Finding the pressure at which YNi (Pnma) has a desired lattice parameter c

To establish the pressure at which the lattice parameter c of YNi (Pnma) equaled 5.2328 Å to within 0.0100 Å, a series of PET-OMAD-S calculations was run in UPET. Only the settings 0, 2.5, 5 and 10 GPa were available for the calculations.

A first calculation was performed at 0 GPa and yielded 5.3937 Å. The result was too high, so the next setting was taken on the side indicated by the relation that pressure usually shortens the lattice parameters. 5 GPa was then calculated, giving 5.2329 Å. This value fell within the tolerance, so the search was concluded after two runs.